Which of these 15 crystals that contain zirconium has a band gap of 4.396 eV, within 0.100 eV? We'll check them one by one, using vdW-DF-C09 in SIESTA. We don't have to calculate the mean atomic mass. It's already known for every candidate:

\begin{tabular}{lrr}
\hline
candidate & structure & mean atomic mass (u) \\
\hline
Zr2Hf3N5 & R-3m & 79 \\
ZrHf2SnSe8 & P2/m & 100 \\
SrZrO3 & cubic perovskite & 45 \\
Sr2ZrTiO6 & P4mm & 41 \\
ZrHf2Se2S4 & C2/m & 82 \\
ZrHf2S6 & C2/m & 71 \\
ZrTiSeS3 & P3m1 & 52 \\
ZrWMo & Imma & 124 \\
ZrRh & CsCl type & 97 \\
Ba2ZrTiO6 & Fm-3m & 51 \\
ZrHf2Se3S3 & Cm & 87 \\
Zr2GeO6 & C222 & 39 \\
ZrAg5Sn2 & Pmm2 & 108 \\
ZrHf2SnTe8 & P2/m & 132 \\
ZrHfS4 & P-4m2 & 66 \\
\hline
\end{tabular}

For crystals that contain zirconium, a higher mean atomic mass mostly goes with a smaller band gap. That is what earlier results show. So it guides our choice.

For ZrHf2Se2S4, the band gap is 0.462 eV. That's our starting point.

The value is too low, so we move to a lower mean atomic mass. We take Zr2GeO6 (39 u) and get 4.441 eV.

So this is the crystal we were looking for.